The question is at which strain along [010] under uniaxial stress the volume per atom of NbVW2 (P2/m) reaches 16.03 Å³, within 0.01 Å³. Calculations with PBE in CP2K 2026.2 answer it. The only settings that can be computed are -2.4, -1.2, 0, +1.2 and +2.4 %.

We begin with a run at 0 %. This gives 15.91 Å³. At this point the value is too low. The relevant fact is that stretching a crystal usually gives it more volume. This points to +2.4 % as the next setting. The run gives 16.03 Å³. The result lies within the tolerance. The search took two runs in total.